# Finding among crystals that contain arsenic a crystal with a given minimum direct gap

To find which of 11 crystals that contain arsenic reaches a minimum direct gap of 0.5 eV within 0.1 eV, the candidates are calculated in turn with LAK in VASP 6.6.1. Before these calculations, the structures had been relaxed with a different method, PBE.

The mean atomic mass of each candidate is already known and is listed below.

| candidate | structure | mean atomic mass (u) |
|---|---|---|
| Al5Sb3As2 | I-4m2 | 65.00 |
| VBi2AsO8 | I-4 | 55.98 |
| CaGa2As2 | R-3m | 65.87 |
| In7As3P4 | R3m | 82.31 |
| Ga7As2P5 | R3m | 56.63 |
| Ga7As3P4 | R3m | 59.77 |
| GaInAs2 | P3m1 | 83.60 |
| Al2Ga3As5 | I-4m2 | 63.77 |
| Cs5Sr2As3 | I4/mmm | 106.46 |
| Al3Ga3AsP5 | Pmm2 | 43.33 |
| Ga2BAs3 | Imm2 | 62.50 |

Among crystals that contain arsenic, a higher mean atomic mass has mostly gone with a smaller minimum direct gap in earlier results. This trend guides the choice of candidates.

The first calculation is for VBi2AsO8. Its minimum direct gap comes out as 2.9 eV.

Since the value is too high, a candidate with a higher mean atomic mass is chosen next. This is Cs5Sr2As3, whose mean atomic mass is 106.46 u, and its result is 0.5 eV.

This value matches 0.5 eV within the tolerance, so this crystal is the one that was looked for.